We look for the biaxial strain in the (100) plane that gives MgWO4 (P2/c) a static permittivity of 13.3, within 0.1. Each run is a PBEsol calculation in VASP 6.6.1. Runs were possible at a fixed set of settings only. These were -0.8, 0, +0.8 and +1.6 %.

The first run is at 0 %. It gives 13.6.

That is too high. One run does not show which way to go, so we try -0.8 %. It gives 13.3.

That is within the tolerance, and the search ends.